Among 11 crystals of space group P-42_1m, which has a density of 4.99 g/cm³? We accept a deviation of 0.10 g/cm³. The density comes from PET-OMat-S calculations in UPET, one candidate at a time.

The mean atomic mass is already known for each candidate.

```
candidate   mean atomic mass (u)
MgTaNbO6                    43.8
HfVO4                       48.9
TaVO4                       49.3
TiTaO4                      48.8
Cu3Se2                      69.7
Ag3Se2                      96.3
Au3Se2                     149.8
Ba2CoSi2O7                  41.8
NbVO4                       34.6
Li2GePbS4                   52.7
TiVO4                       27.1
```

In crystals of space group P-42_1m, a higher mean atomic mass tends to come with a higher density. Earlier results show this, and it steers the next pick. The first calculation, for TiVO4, gives a density of 4.29 g/cm³. The result falls short of the target, so a higher mean atomic mass is needed. MgTaNbO6 has 43.8 u and gives 6.15 g/cm³. A straight line through the last two results puts the target at a mean atomic mass of about 33.4 u. The closest remaining candidate is NbVO4, at 34.6 u. It gives 4.95 g/cm³. This is the crystal we looked for.